## Matching a target density within a set of crystals of space group P3m1

Suppose we need a crystal with a density of 3.34 g/cm³, within 0.30 g/cm³, and we have 10 crystals of space group P3m1 to choose from. The density is calculated with PBE in GPAW 26.7.0, one candidate at a time. We already know the mean atomic mass for all candidates, and it is listed below.

\begin{tabular}{lr}
\hline
candidate & mean atomic mass (u) \\
\hline
Si3GeO8 & 24 \\
TaMo7N8 & 60 \\
SiC3 & 16 \\
Si2Ge3C & 48 \\
Co2Pd2Te2SeS & 87 \\
ScAlO3 & 24 \\
In3NiAg2Au9 & 159 \\
AlIn2Sb3 & 104 \\
YScInN3 & 48 \\
SiGe4Sn & 73 \\
\hline
\end{tabular}

To choose among the candidates, we rely on earlier results for crystals of space group P3m1. In those, a higher mean atomic mass has mostly been accompanied by a higher density. For SiGe4Sn, the first candidate, the result is 4.79 g/cm³. This is too high, so we next try a crystal with a lower mean atomic mass: TaMo7N8, whose mean atomic mass is 60 u. It gives 9.84 g/cm³. The result for TaMo7N8 has moved away from the target, against our rule of thumb, which shows that the mean atomic mass is not all that matters. We continue the search from here. To bring the value down toward the target, we pick a crystal with a lower mean atomic mass, namely SiC3 with 16 u. It yields 3.25 g/cm³. We have found a suitable crystal: SiC3, with 3.25 g/cm³, after three runs in total.